This report covers a search for the pressure that gives Na2Bi2SO3 (Imm2) a lattice parameter c of 14.098 Å within 0.040 Å, based on PBE calculations in GPAW 26.7.0. The available settings are limited to 0, 1, 2 and 4 GPa, and no runs are possible in between.

The first run, at 0 GPa, gives 14.612 Å.

Status: the value is too high. It is known that pressure usually shortens the lattice parameters. Setting 2 GPa lies on the side this indicates, and its result is 14.116 Å. This agrees with the target within tolerance, which ends the search.